**Finding the right minimum direct gap among crystals of four elements**

The goal was to find, among 12 crystals of four elements, a crystal with a minimum direct gap of 0.60 eV, give or take 0.07 eV. Candidates were calculated one by one with LDA in GPAW. The atomic positions and cells came from an earlier relaxation with PBE+D3(BJ).

The table gives the mean atomic mass of each candidate, known in advance.

```
candidate    structure  mean atomic mass (u)
Mo4Te2Se5S          Pm                    89
NaNbSb2O6         P4mm                    46
ScBiSb2Te6          Pm                   126
CuSbBr2F2       Pmn2_1                    64
WMoTe2Se2         P3m1                   115
Bi2TeSeS           R3m                   131
LiPNF              R3m                    18
ZrHfSi2O8         Amm2                    38
Sb4S4I3Br           Pm                    90
Zr2Hf2Se3S5         Cm                    78
W2Mo2SeS7         P3m1                    72
AlSb2AsP2           Cm                    68
```

Among crystals of four elements, a higher mean atomic mass had mostly gone together with a smaller minimum direct gap in earlier results. The search made use of this.

1. The search began with Mo4Te2Se5S, which gave 0.97 eV.
2. Too high, and the search moved to a higher mean atomic mass, choosing WMoTe2Se2 (115 u), which gave 1.18 eV.
3. The result for WMoTe2Se2 moved away from the target, against the rule of thumb, so the mean atomic mass was not all that counted. The search went on. Since the value was above the target, Bi2TeSeS was tried next, with a higher mean atomic mass of 131 u. The result was 0.18 eV.
4. Fitting a straight line to the two latest results gave a mean atomic mass of about 124 u. The nearest remaining candidate, ScBiSb2Te6 with 126 u, yielded 0.55 eV.

This was the crystal in question, since its value lay within the tolerance of the target.